Finding the strain along [111] under uniaxial stress that gives C (diamond) a chosen birefringence

The task is to find the strain along [111] under uniaxial stress at which C (diamond) has a birefringence of 0.00, within 0.01. The calculations use r2SCAN in the unnamed code. The available settings are limited to -2.4, -1.2, 0, +1.2 and +2.4 %.

The first run, at -1.2 %, gives -0.03.

This is too low. One run does not show which way to go, so a second run follows at +1.2 %. It gives 0.03.

The linear estimate from the last two runs is about 0.0 %. The next run uses the nearest available setting, 0 %, and gives 0.00.

At 0 %, the value of 0.00 meets the target of 0.00.